The task is to find the biaxial strain in the (0001) plane giving MgS (wurtzite) a strain normal to the plane of −1.8 %, to within 0.2 %. Runs are done with PBEsol in VASP 6.6.1. The available settings are limited to -1.6, -0.8, +0.8 and +1.6 %.

Starting at −1.6 % gives 1.7 %. So far the result is too high, and a crystal that is stretched in a plane usually gets thinner across it. The search therefore moves to −0.8 %, giving 0.9 %. The last two runs, joined by a straight line, point to about +1.90 %. The nearest setting available is +1.6 %, which gives −1.9 %. This is close enough to the target, and the search ends after three runs.